Which of these 9 crystals that contain gallium has a band gap of 1.31 eV, within 0.05 eV? I calculated the band gap one candidate at a time with PBEsol in VASP 6.6.1.

Earlier calculations give the mean nearest-neighbour distance of every candidate, listed below.

```
candidate     structure  mean nearest-neighbour distance (Å)
Al2Ga2AsN3           Cm                                 1.99
Al4GaInAs2P4         C2                                 2.40
TiGaAgPd          F-43m                                 2.70
AlGa2In2P5         Imm2                                 2.41
AlGa4N5           I-4m2                                 1.93
Ga2AsP             C2/m                                 2.35
GaCuTe2        I4_1/amd                                 2.72
Li2GaRhO4         P-3m1                                 1.83
Ga4Mo              Immm                                 2.44
```

Guide for the choice: in earlier results for crystals that contain gallium, those with a larger mean nearest-neighbour distance mostly have a smaller band gap.

Ga4Mo goes first and comes out at 0.00 eV. That's too low, so next is a crystal with a smaller mean nearest-neighbour distance: AlGa4N5, at 1.93 Å. It gives 2.10 eV. The result is above the target, so the next candidate should have a larger mean nearest-neighbour distance. Al4GaInAs2P4 has 2.40 Å and comes out at 1.33 eV. So this crystal is the one, and no further candidates need checking.